**On the biaxial strain in the (001) plane at which FeCoB2 (Pmc2_1) attains a set volume per atom**

The biaxial strain in the (001) plane is to be found at which FeCoB2 (Pmc2_1) has a volume per atom of 7.478 Å³, within 0.010 Å³. Calculations are done with PBEsol in VASP. Runs are restricted to the settings -3.6, -2.4, -1.2 and 0 %.

A first run at -1.2 % gives 7.551 Å³.

The value so far is too high. Since stretching a crystal usually gives it more volume, -2.4 % was run next. It gave 7.477 Å³. The target of 7.478 Å³ is met within the tolerance. The search is complete after two runs.